Selection of crystals that contain hydrogen with a given transverse speed of sound

Which of 13 crystals that contain hydrogen has a transverse speed of sound of 1.699 km/s, within 0.090 km/s? The transverse speed of sound is calculated with PET-OMAD-S in UPET, one candidate at a time.

The table below lists the volume per atom of each candidate from earlier calculations.

\begin{tabular}{lrr}
\hline
candidate & structure & volume per atom (Å³) \\
\hline
Lu3TiH8 & Pm-3m & 9.194 \\
LiNi3H4 & Pm-3m & 6.096 \\
KHF2 & I4/mcm & 13.362 \\
K3NaH4S4 & P1 & 27.734 \\
RbKH2 & R-3m & 24.157 \\
CsRb3H4 & Pm-3m & 27.452 \\
NaH & rock salt & 13.786 \\
Li3HF2 & C2/c & 8.021 \\
Na4HI3 & Pm-3m & 30.266 \\
CsRbH2 & P4/mmm & 28.545 \\
Ba2SrAl3Si3H3 & R3 & 19.721 \\
BaAlSiH & P3m1 & 20.358 \\
NaHF2 & R-3m & 12.113 \\
\hline
\end{tabular}

The choice is guided by earlier results for crystals that contain hydrogen, in which a larger volume per atom mostly coincides with a lower transverse speed of sound.

The first candidate is Lu3TiH8, with a transverse speed of sound of 2.767 km/s.

The result exceeds the target. The next candidate therefore has a larger volume per atom: Ba2SrAl3Si3H3 (19.721 Å³), which gives 3.174 km/s.

Contrary to the rule of thumb, Ba2SrAl3Si3H3 lies further from the target. The volume per atom alone does not decide the result, and the search goes on. Being above the target, this calls for a larger volume per atom. Na4HI3, at 30.266 Å³, gives 1.746 km/s.

The search ends with Na4HI3, whose value of 1.746 km/s meets the target after three runs.